The task is to find, among 12 crystals of four elements, a crystal whose minimum direct gap is 3.213 eV to within 0.100 eV. Candidates are computed one by one with r2SCAN+D3(BJ) in GPAW. Before these calculations, the structures were relaxed using PBE+D3(BJ), which is not the method used for the values here.

As a guide, the following table lists the mean atomic mass of each candidate, which is known beforehand.

| candidate | mean atomic mass (u) |
|---|---|
| Bi2TeSeS (R3m) | 131.3 |
| Al3GaB4N8 (Pmm2) | 19.1 |
| Si3Ge3As2P4 (Cm) | 48.0 |
| GeSnSe2S2 (P2/m) | 68.9 |
| K2CaH2Cl2 (P4/mmm) | 27.3 |
| Rb2CaH2Cl2 (P4/mmm) | 40.6 |
| AlGa4In3Te8 (P3m1) | 104.4 |
| Bi2IBrO2 (P4mm) | 109.5 |
| In8Te3Se3S2 (Pm) | 100.1 |
| Cs2CaH2Cl2 (P4/mmm) | 54.1 |
| Ga7InSe4S4 (Cm) | 65.4 |
| Na2CaH2Cl2 (P4/mmm) | 22.7 |

For crystals of four elements, previous results suggest that the minimum direct gap is mostly smaller where the mean atomic mass is higher. The choice is guided by this. The first candidate is Ga7InSe4S4, with a minimum direct gap of 1.532 eV. Too low. The next candidate, Na2CaH2Cl2, has a lower mean atomic mass (22.7 u) and gives 3.185 eV. This result is within the tolerance of the target value, so the search stops, having needed two runs.